**Setting the maximum zone-centre phonon frequency without LO shift of PbTiO3 (Amm2): a search over biaxial strain in the (001) plane**

Target: a maximum zone-centre phonon frequency without LO shift of 578 cm⁻¹ for PbTiO3 (Amm2), within 1 cm⁻¹. Variable: biaxial strain in the (001) plane. Method: PBE in VASP 6.6.1. The available settings are limited to -0.75, 0, +0.75 and +1.5 %.

Starting at -0.75 %, the calculation gives 602 cm⁻¹.

Run one sat at the edge of the available settings and came out too high. With one side left to search, 0 % is next. Result: 593 cm⁻¹.

By a linear estimate the target lies at about +1.25 %. The next run is at the nearest available setting, +1.5 %: 578 cm⁻¹.

The target was 578 cm⁻¹. This result is within tolerance, and the search stops here.